Selection of point defects in crystals that contain nickel by defect formation energy

Starting from 10 point defects in crystals that contain nickel, candidates were calculated one by one with LDA in the unnamed code to find one with a defect formation energy of 1.233 eV, within 0.100 eV.

Values of the maximum shift of a host atom were available from earlier calculations for all candidates. They are collected in the table below.

```
candidate   crystal structure                                                                   defect  max. shift of a host atom (Å)
CaHfNi2C2               P-4m2                                             Hf vacancy, cell of 23 atoms                          0.118
ZrNi5                   F-43m                               Ni vacancy (6-fold site), cell of 23 atoms                          0.070
NiPdSi                  P-62m                                      Si-on-Ni antisite, cell of 27 atoms                          0.248
Fe3CoNiPt                P3m1  Co-on-Fe antisite (next to 3 Co, 6 Fe, 3 Ni and 2 Pt), cell of 36 atoms                          0.015
NiRuSi2                  P2_1                                             Ru vacancy, cell of 31 atoms                          0.165
MnCoNi3Pt3              P-4m2                                      Pt-on-Co antisite, cell of 32 atoms                          0.065
Co4NiSi10                R-3m                        Ni-on-Si antisite (site 1 of 5), cell of 45 atoms                          0.024
CoNi3Si8               P4/mmm                                             Co vacancy, cell of 47 atoms                          0.080
Fe2Co3Ni3               P-4m2                                         H interstitial, cell of 33 atoms                          0.060
Li2FeNiO4               I-4m2                               Li vacancy (site 1 of 2), cell of 31 atoms                          0.100
```

Among point defects in crystals that contain nickel, a larger maximum shift of a host atom mostly went with a higher defect formation energy in earlier results, and the search made use of this.

The first calculation, for the Co vacancy in CoNi3Si8, gave a defect formation energy of 3.626 eV. The result was above the target, and the next candidate was chosen with a smaller maximum shift of a host atom. This was the Co-on-Fe antisite in Fe3CoNiPt (0.015 Å), which gave -0.067 eV. The straight line through the two latest results met the target at a maximum shift of a host atom of about 0.038 Å, and the Ni-on-Si antisite in Co4NiSi10, at 0.024 Å, was the nearest candidate left. It gave 1.289 eV. The value was within the tolerance, so this crystal was taken as the result of the search.